Searching crystals that contain germanium for a chosen band gap

The search covers 14 crystals that contain germanium, looking for one with a band gap of 0.48 eV, within 0.07 eV. Each candidate is calculated separately with HSE06 in PySCF 2.15.1. These calculations start from structures that had already been relaxed with rev-vdW-DF2. The mean atomic mass of every candidate is already known and listed below.

```
candidate         mean atomic mass (u)
GeSnTeSe (Pm)                     99.5
GeSnO2 (P4mm)                     55.8
GeSe (Pnma)                       75.8
Ge3SnSe4 (Pm-3m)                  81.6
Zn2GeSe3 (P3m1)                   73.4
Ge3SnTe2S2 (Pm)                   82.0
Ge2SeS (Pmn2_1)                   64.1
GeSnO2 (Cmc2_1)                   55.8
GeSe (P6_3mc)                     75.8
GeTe (rock salt)                 100.1
GeSnSeS (Pmc2_1)                  75.6
Ge3SnSe4 (Pm)                     81.6
GeSnS2 (Cmc2_1)                   63.9
GeSiC2 (P-6m2)                    31.2
```

Among crystals that contain germanium, a higher mean atomic mass has mostly gone with a smaller band gap in earlier results, and the search uses this to pick candidates.

First up is Zn2GeSe3, which gives 1.41 eV.

That is too high, so the next candidate should have a higher mean atomic mass: GeTe, at 100.1 u. It gives 0.51 eV.

This is the crystal the search was looking for, found after two runs.